### Finding the biaxial strain in the (111) plane that gives NaBr (rock salt) the right band gap

To settle which biaxial strain in the (111) plane yields a band gap of 5.13 eV for NaBr (rock salt), within 0.01 eV, a series of HSE06@PBE calculations was run in GPAW. The geometry of each crystal came from an earlier relaxation with r2SCAN, a method other than the one used for the values here. Because runs can only be performed at 0, +1, +2 and +3 %, the question comes down to choosing among these settings.

The search begins at 0 %, where the result is 5.31 eV. The search began at the edge of the range, where the result turned out too high. That narrowed the options to settings on one side only, and the following run, with +2 %, gives 5.13 eV. That falls inside the tolerance, which brings the search to a close.